This search seeks the strain along [100] under uniaxial stress for which the minimum direct gap of V2MoO8 (Cmm2) equals 1.30 eV within 0.01 eV. All runs are PBEsol calculations in the unnamed code. Only the settings -1, 0, +1 and +2 % are available for calculation.

A first calculation at +2 % gives 1.21 eV.
At the starting setting, which lies at one end of the range, the value came out too low. All remaining candidates lie on one side of this setting. Of these, +1 % was run next. Its result is 1.24 eV.
From a straight line through the last two results, the target lies at about -1.0 %. The next run is at -1 % and gives 1.35 eV.
The last two runs, joined by a straight line, point to about -0.1 %. The closest available setting, 0 %, gives 1.29 eV.
The target is met within the tolerance. The search ends with this run.

The following table gives every run described above, in the order of execution.

| strain (%) | minimum direct gap (eV) |
|---|---|
| 2 | 1.21 |
| 1 | 1.24 |
| -1 | 1.35 |
| 0 | 1.29 |